There are 11 crystals that contain aluminium to choose from, and the one wanted has a band gap of 3.293 eV, to within 0.200 eV. Its band gap is found by calculations with LAK in VASP 6.6.1, done for one candidate after another. For the relaxation of the crystal structures, PBE was used, a different method from the one behind these values. For every candidate, the mean atomic mass is already available, as shown below.

```
candidate    structure  mean atomic mass (u)
CaAl9Pt2        P6/mmm                    56
Al3Ni2Cu3        P-6m2                    49
Y4AlInN6          Pmmn                    48
Al3BiO6             R3                    39
AlGaInP3            Cm                    51
AlGa3O6             Cm                    33
AlSb       zinc blende                    74
Pr2TiAlO6          R-3                    45
AlGaO3              R3                    29
LuAl2GaO6           R3                    39
Al2AsP            P3m1                    40
```

Among crystals that contain aluminium, the band gap has mostly been found to decrease as the mean atomic mass becomes higher in earlier results, so this helped decide which candidate to try next.

The first calculation is for Y4AlInN6 and gives 1.581 eV. This is too low, so the next candidate has a lower mean atomic mass: Al3BiO6, with 39 u. It gives 3.381 eV. Since this lies within the tolerance, this crystal is the one being searched for.